# Matching a wanted bulk modulus within a set of crystals that contain cadmium

Which of these 9 crystals that contain cadmium has a bulk modulus of 55.7 GPa, within 4.0 GPa? To find out, we calculate the bulk modulus candidate by candidate, with r2SCAN in the unnamed code.

The following table gives the mean nearest-neighbour distance for each candidate, as obtained in earlier calculations.

```
candidate      structure  mean nearest-neighbour distance (Å)
K4CdP2              R-3m                               2.9140
MgCd3Se2S2          P3m1                               2.5497
CdO             P4_2/mnm                               2.1635
In2Cd       antifluorite                               2.9755
CdO            rock salt                               2.3530
Ga2CdO4           spinel                               2.0276
Zn3CdTe3Se          P3m1                               2.6263
Cd3PbTe4           Pm-3m                               3.0986
Cd2AsH            P4/mmm                               2.3778
```

To choose among the candidates, we use a trend seen in earlier results for crystals that contain cadmium: those with a larger mean nearest-neighbour distance mostly show a lower bulk modulus.

We start the search with CdO (rock salt) and obtain 149.3 GPa. This is too high, so we turn to a crystal with a larger mean nearest-neighbour distance: In2Cd, whose mean nearest-neighbour distance is 2.9755 Å. It gives 41.2 GPa. From a linear estimate based on the last two runs, the target should lie at a mean nearest-neighbour distance near 2.8920 Å. The closest candidate left is K4CdP2, with 2.9140 Å. Its result is 17.7 GPa. With K4CdP2, the value moved away from the target rather than towards it. The mean nearest-neighbour distance alone does not settle the question, so the search continues. Since the value is too low, the next candidate should have a smaller mean nearest-neighbour distance. We take MgCd3Se2S2, with 2.5497 Å, which gives 55.0 GPa. This is close enough to the target, so we have found the crystal in question.